The aim of this search is to find which of 10 crystals of space group I-4 has a band gap of 0.47 eV, within 0.10 eV. The band gap is calculated for one candidate at a time with PBEsol in GPAW 26.7.0. The structures used here were relaxed beforehand with PBE.

The known values of mean atomic mass for the candidates are collected in the table below.

| candidate | mean atomic mass (u) |
|---|---|
| Cu2HgSiSe4 | 84.0 |
| ZrHfTi2O8 | 41.1 |
| LaScTaNbO8 | 48.8 |
| Cu2HgSiS4 | 60.5 |
| Cu2HgSiTe4 | 108.3 |
| Al4GaP5 | 33.3 |
| HfAg2PbSe4 | 114.7 |
| ZrGeSn2O8 | 44.1 |
| GaInAg2Se4 | 89.5 |
| ZrHfGe2O8 | 45.2 |

Within crystals of space group I-4, earlier results suggest that the band gap is mostly smaller where the mean atomic mass is higher. The candidates are chosen with this in mind.

The first candidate is ZrHfTi2O8, whose band gap comes out as 3.14 eV.

Since the value exceeds the target, the next candidate was chosen with a higher mean atomic mass. This is GaInAg2Se4, at 89.5 u, and the result was 0.00 eV.

The last two results, taken on a straight line, point to a mean atomic mass of approximately 82.3 u. This is best matched among the remaining crystals by Cu2HgSiSe4, with 84.0 u. The result was 0.00 eV.

As the value is too low, the search moved to a lower mean atomic mass, taking Cu2HgSiS4 (60.5 u). The outcome was 0.53 eV.

The result matches the target of 0.47 eV, so this is the crystal that was looked for.